# Which of the crystals that contain gold has the wanted density of states near the Fermi level

The task: find, among 12 crystals that contain gold, a crystal whose density of states near the Fermi level equals 0.50 states/eV per atom to within 0.04 states/eV per atom. PW91 calculations in SIESTA handle one candidate at a time. The calculations start from structures already relaxed with PBE. The mean atomic mass is known beforehand for every candidate, as the table shows.

| candidate | structure | mean atomic mass (u) |
|---|---|---|
| La2AgAu4Pb | R-3m | 172.6 |
| Cu2AuSn | Ama2 | 110.7 |
| ZnFeNiAu | Pmm2 | 94.2 |
| MnAlAu2 | Heusler | 119.0 |
| CuAuSn2 | Imm2 | 124.5 |
| LaInAu | P-62m | 150.2 |
| Fe2Co3Au3 | Pmmm | 109.9 |
| Ag3Au | P6_3/mmc | 130.1 |
| V6AuSi | Pm-3 | 66.3 |
| ZrMnInAu | P4mm | 114.5 |
| CuAgAu2Sn2 | Immm | 133.8 |
| Zr4CoAu | I422 | 103.5 |

Among crystals that contain gold, a higher mean atomic mass mostly goes with a lower density of states near the Fermi level, according to earlier results. This guides our choice of candidates.

1. La2AgAu4Pb comes first. Its density of states near the Fermi level is 0.40 states/eV per atom.
2. Since the value is too low, we choose LaInAu, with a lower mean atomic mass of 150.2 u, and obtain 0.51 states/eV per atom.

LaInAu yields 0.51 states/eV per atom and meets the target. The search takes two runs.